Matching a wanted defect formation energy among zinc vacancies

Our task is to find, among 16 zinc vacancies, a crystal whose defect formation energy is 5.57 eV, within 0.10 eV. Each candidate is calculated in turn with PBE, using VASP.

The outward shift of the neighbours of each candidate is known from earlier calculations and is listed below.

```
candidate,crystal structure,defect,mean outward shift of neighbours (Å)
Zn2Cd2TeS3,Pmm2,"Zn vacancy (next to 2 S and 2 Te), cell of 31 atoms",-0.10
Zn4CdSeS4,R3m,"Zn vacancy (site 1 of 4), cell of 29 atoms",-0.04
MgZnO2,R3m,"Zn vacancy, cell of 27 atoms",0.24
ZnBeO2,P3m1,"Zn vacancy, cell of 35 atoms",0.01
Mg2Zn5O7,R3m,"Zn vacancy (site 3 of 5), cell of 41 atoms",0.24
Zn3CdO4,P3m1,"Zn vacancy (site 3 of 3), cell of 31 atoms",0.21
Zn5TeC2,P-62m,"Zn vacancy (site 2 of 2), −2% biaxial strain in the (0001) plane, cell of 23 atoms",0.04
Zn3Cd2S5,R3m,"Zn vacancy (site 2 of 3), cell of 29 atoms",0.06
ZnCdO2,P3m1,"Zn vacancy (site 2 of 2), cell of 31 atoms",0.23
Mg2Zn3O5,R3m,"Zn vacancy (site 1 of 3), cell of 29 atoms",0.25
Na2ZnS2,Ibam,"Zn vacancy, cell of 29 atoms",0.18
Mg2ZnO3,C2/m,"Zn vacancy, cell of 35 atoms",0.11
ZnCd2HgSe4,P3m1,"Zn vacancy, cell of 31 atoms",-0.02
Zn2Ni3O8,P6_3mc,"Zn vacancy (4-fold site), cell of 25 atoms",0.02
Zn2SeS,R3m,"Zn vacancy (next to 1 S and 3 Se), cell of 27 atoms",-0.14
Mg2ZnCu3,R-3m,"Zn vacancy, cell of 23 atoms",-0.07
```

We let earlier results for zinc vacancies guide the choice. In those, a larger outward shift of the neighbours mostly came with a higher defect formation energy.

First we calculate the Zn vacancy in ZnCd2HgSe4 and find 2.92 eV. We fall short of the target, so the next candidate is the Zn vacancy in MgZnO2, with a larger outward shift of the neighbours of 0.24 Å. Its result is 5.62 eV. This value is within the tolerance, so this crystal is the one we wanted.